## Finding the biaxial strain in the (001) plane at which IrMoO5 (Amm2) has a desired density

To establish the biaxial strain in the (001) plane at which the density of IrMoO5 (Amm2) equaled 6.86 g/cm³ to within 0.01 g/cm³, a series of r2SCAN calculations was run in VASP. Only the settings -2.4, -1.6, -0.8 and 0 % were available for the calculations.

A first calculation was performed at 0 % and yielded 6.69 g/cm³. The next step followed from the fact that stretching a crystal usually lowers its density. Given that the value so far was too low, -0.8 % was evaluated and produced 6.78 g/cm³.

A straight line through the last two runs reached the target at about -1.51 %. The nearest available setting, -1.6 %, gave 6.86 g/cm³. The result was accordingly accepted as matching the target of 6.86 g/cm³, and the search was stopped.